## Finding the share of Si replaced by Sn that gives Si2GeN4 (Pm) a chosen density

Using PBEsol in VASP 6.6.1, I searched for the share of Si replaced by Sn at which Si2GeN4 (Pm) has a density of 3.94 g/cm³, with a tolerance of 0.09 g/cm³. For this part of the report, the only settings that could be modelled were 0, 25, 50, 75 and 100 %.

At 75 %, the first calculation gives 5.47 g/cm³. The value is above the target, but with only one result the direction is unclear, so I tried 50 % next, which gives 5.03 g/cm³. The value moved towards the target without reaching it, so 25 % was tried next and gives 4.59 g/cm³. Since the last step did not go far enough, the next run was at 0 %, further on. The result is 3.96 g/cm³. This lies close enough to the target of 3.94 g/cm³, and the search was therefore stopped after four runs.